### Finding the biaxial strain in its plane that gives InTe (single layer) a target maximum zone-centre phonon frequency without LO shift

The goal is the biaxial strain in its plane that brings the maximum zone-centre phonon frequency without LO shift of InTe (single layer) to 200 cm⁻¹, within 1 cm⁻¹. We calculate with PET-OMAD-S in UPET. Runs exist only at the following settings: -1, 0, +1 and +2 %.

Starting at -1 %, the calculation gives 203 cm⁻¹. A value that is too high at the outermost setting leaves only one direction open. The search therefore tries 0 % next and obtains 200 cm⁻¹. This value falls within the tolerance of the target, so the search ends here after two runs.